At what pressure does the mean nearest-neighbour distance of Li2Te (antifluorite) come to 2.7883 Å, within a tolerance of 0.0040 Å? This is settled by calculations at the r2SCAN level in VASP. Calculations are, however, available only at 0, 0.5, 1 and 2 GPa, so the answer must be drawn from these settings alone.

A first calculation at 0 GPa produces 2.8144 Å. 1 GPa is the setting taken next. The reasoning is straightforward: the value is at present too high, and pressure usually brings the atoms closer together. At 1 GPa the calculation gives 2.7811 Å. The results at 0 GPa and 1 GPa fall on either side of the target. A run at the intermediate setting 0.5 GPa gives 2.7994 Å. The available settings do not permit the target to be met. The results for 0.5 GPa and 1 GPa, which are neighbours, lie on either side of 2.7883 Å, yet each misses it by more than the tolerance. 1 GPa gives the closest value, 2.7811 Å. A straight line between the two results crosses the target at around 0.80 GPa.